On the pressure at which GeSnTe2 (Pmn2_1) attains a set mean nearest-neighbour distance

At which pressure does the mean nearest-neighbour distance of GeSnTe2 (Pmn2_1) come to 2.869 Å, within 0.001 Å? Calculations with rev-vdW-DF2, run in VASP, are used to answer this. Runs are restricted to the settings 0, 1, 2, 3 and 4 GPa.

First, 1 GPa is tried, giving 2.882 Å. The value so far is too high. Since pressure usually brings the atoms closer together, 2 GPa was run next. It gave 2.877 Å. The last two runs, joined by a straight line, point to about 3.6 GPa. At 4 GPa, the nearest available, 2.865 Å is obtained. A straight line through the last two runs reaches the target at about 3.3 GPa. The nearest available setting, 3 GPa, gives 2.871 Å. No available setting satisfies the tolerance. 3 GPa and 4 GPa are neighbours whose results enclose 2.869 Å, but neither is close enough. 3 GPa is the closest, with 2.871 Å. Linear interpolation between them gives about 3.3 GPa.

All runs described above are listed below in the order in which they were made.

| pressure (GPa) | mean nearest-neighbour distance (Å) |
|---|---|
| 1 | 2.882 |
| 2 | 2.877 |
| 4 | 2.865 |
| 3 | 2.871 |